### Finding the biaxial strain in the (100) plane that gives Al8Te2Se3S3 (Cm) a chosen minimum direct gap

Target: a minimum direct gap of 1.208 eV ± 0.020 eV for Al8Te2Se3S3 (Cm). Setting varied: biaxial strain in the (100) plane. Method: r2SCAN+D3(BJ), run in VASP 6.6.1. The accessible settings are limited to -2.25, -1.5, -0.75 and 0 %.

The first run, at -1.5 %, gives 1.328 eV.

Too high. With one run the direction is unknown, so a second run is made at -2.25 %. It gives 1.196 eV.

The result is close enough to 1.208 eV, and the search is complete after two runs.

By interpolation, the setting for exactly 1.208 eV is about -2.182 %.